## Finding the biaxial strain in the (0001) plane at which CaZnO2 (P3m1) reaches a set in-plane stress

Which biaxial strain in the (0001) plane brings the in-plane stress of CaZnO2 (P3m1) to -5.48 GPa, within 0.50 GPa? Calculations with rigid-ion Morse, done in LAMMPS 22 Jul 2025, settle this. Runs are possible only at -2, -1, +1 and +2 %.

Start at +1 %. The run gives 2.36 GPa. The value so far is too high. Since more stretching needs more tensile stress, the next setting is -1 %. It gives -2.59 GPa. Drawing a straight line through the last two results points to about -2.2 %. The next run is at -2 %, the nearest possible. It gives -5.39 GPa. This is close enough. The search stops.